## Strain along [001] under uniaxial stress as a route to a target mean nearest-neighbour distance in FeCo3Ni3Pt (P-4m2)

The strain along [001] under uniaxial stress is varied until the mean nearest-neighbour distance of FeCo3Ni3Pt (P-4m2) comes to 2.477 Å, within 0.001 Å. The runs use PBEsol in the unnamed code. The available settings are -0.8, 0, +0.8 and +1.6 %, and no others can be run.

The search starts at +1.6 %. The result is 2.480 Å.

So far the result is too high. It is known that stretching a crystal usually moves its atoms apart. This points to 0 % as the next setting, which gives 2.474 Å.

A linear estimate from the last two runs points to about +0.80 %. The closest setting on offer is +0.8 %. It gives 2.477 Å.

This result is close enough to the target, so no further run is needed.